At what strain along [001] under uniaxial stress does SnP (rock salt) attain a volume per atom of 21.95 Å³, to within 0.03 Å³? Calculations with PBE in GPAW are used to answer this. Within this study, a crystal can be evaluated at 0, +1.5, +3 and +4.5 % only.

At +4.5 %, the initial calculation yields 22.42 Å³.

The result up to this point is too high. Given that stretching a crystal usually gives it more volume, the setting +1.5 % is examined next. It gives 21.97 Å³.

With this result inside the tolerance, the search is complete after two runs.